For Zn2SeS (P3m1), we look for the biaxial strain in the (0001) plane that gives a mean nearest-neighbour distance of 2.3811 Å, to within 0.0007 Å. Each run is a MACE-MPA-0 calculation in MACE 0.3.16. The choice is restricted to -1.5, -1, -0.5 and 0 %, since these are the only settings at which a run can be made.

The first run, at -1 %, gives 2.3861 Å. So far the value is too high. Physics gives a clear hint here: stretching a crystal usually moves its atoms apart. Following that hint, we move to -1.5 % and obtain 2.3815 Å. This meets the tolerance, and no further runs are needed.